TaNbCN (P3m1): mean nearest-neighbour distance against biaxial strain in the (11-20) plane

The task is to determine the biaxial strain in the (11-20) plane that brings the mean nearest-neighbour distance of TaNbCN (P3m1) to 2.044 Å, allowing a deviation of 0.002 Å. Each run is a PET-OMat-S calculation in UPET 0.3.1. Consider only -2.4, -1.2, 0, +1.2 and +2.4 %, since runs at any other setting are not possible here.

At 0 %, the calculation yields 2.037 Å.

The value so far is too low. Since stretching a crystal usually moves its atoms apart, the next setting is +1.2 %. It gives 2.045 Å.

The tolerance is satisfied, and the search is complete.

The exact value 2.044 Å corresponds, by interpolation between runs, to about +1.05 %.